Among 12 crystals of the CdI2 type, we look for a minimum optical phonon frequency of 184.8 cm⁻¹, within 8.0 cm⁻¹. The minimum optical phonon frequency of each candidate is calculated in turn, with rVV10 in the unnamed plane-wave code. We do know one thing in advance: the mean atomic mass of each candidate, listed below.

```
candidate,mean atomic mass (u)
PtS2,86.40
TiTe2,101.02
ZrTe2,115.47
CoI2,104.24
MgI2,92.70
CoCl2,43.28
SiO2,20.03
SiSe2,62.01
HfO2,70.16
SnSe2,92.22
NiSe2,72.21
CoBr2,72.91
```

Earlier results for crystals of the CdI2 type suggest a trend: a higher mean atomic mass usually comes with a lower minimum optical phonon frequency. The choice of candidates follows this trend.

Our first calculation is for CoI2, with a result of 63.5 cm⁻¹. Since we are below the target, we move to a lower mean atomic mass. The candidate is CoBr2 (72.91 u), and it gives 94.4 cm⁻¹. To bring the result up, we pick a crystal with a lower mean atomic mass, namely SiSe2 at 62.01 u. The calculation gives 121.3 cm⁻¹. Drawing a straight line through the two latest results, we expect the target at a mean atomic mass of about 36.28 u. We take CoCl2, at 43.28 u, and obtain 154.5 cm⁻¹. Fitting a straight line through the last two points, we aim for a mean atomic mass of about 26.19 u. That leads us to SiO2 (20.03 u), which gives 524.8 cm⁻¹. After five runs, the search ends without a match. The results so far, together with the rule that guided the search, place the wanted crystal at a mean atomic mass between 20.03 u and 43.28 u, but none of the untried candidates falls in that range. The closest result was that of CoCl2, at 154.5 cm⁻¹.